### Screening of crystals of three elements for a target volume per atom

Which of 14 crystals of three elements has a volume per atom of 15.440 Å³ within 0.800 Å³? To answer this, candidates were calculated one after another using PBE as implemented in ABINIT 10.8.3. The table below lists the candidates together with their mean atomic mass, which is known in advance.

```
candidate  structure  mean atomic mass (u)
In2Te2S           Cm                103.38
YNbO4           C2/c                 40.97
ZrHfO4         I-4m2                 55.62
In4As3P         P3m1                 89.38
MgZnTe2        P-4m2                 86.22
LuVO4       I4_1/amd                 48.32
Sc3AlN4         Cmmm                 27.23
AlInO3           R3c                 37.96
MoSiC2         P-4m2                 37.01
Ga4SbP3        P-43m                 61.70
Zr4AlC3     P6_3/mmc                 53.49
Ru4Si3Pb          R3                 86.97
BaSrF4        Pmn2_1                 50.16
Zn2TeSe          R3m                 84.33
```

Previous results for crystals of three elements show a general tendency for the volume per atom to be larger when the mean atomic mass is higher, and candidates were chosen with this in mind.

1. The first candidate is In2Te2S, for which the volume per atom comes out at 34.653 Å³.
2. As the result exceeds the target, we turned to LuVO4, whose mean atomic mass is lower (48.32 u). The calculated value is 13.075 Å³.
3. From the last two results, a linear estimate gives a mean atomic mass of approximately 54.35 u. Among the candidates not yet calculated, Zr4AlC3 (53.49 u) is nearest, and its value is 15.326 Å³.

This crystal meets the requirement, and no further candidates were examined.